## Adjustment of pressure to a target density in HfWO5 (I4mm)

This section determines, by calculation with PBEsol in CP2K, the pressure that gives HfWO5 (I4mm) a density of 5.66 g/cm³ to within 0.02 g/cm³. At settings other than 0, 3, 6 and 9 GPa, no runs could be done.

The first run, at 0 GPa, gives 5.55 g/cm³. The current result is too low, and pressure raises the density. This fixes the side on which the next setting is chosen. At 6 GPa the calculation gives 5.81 g/cm³.

A linear estimate from the last two results places the target near 2.5 GPa. The run is made at 3 GPa, the closest available setting, and yields 5.67 g/cm³. The deviation from the target is now within the tolerance, and the search is concluded.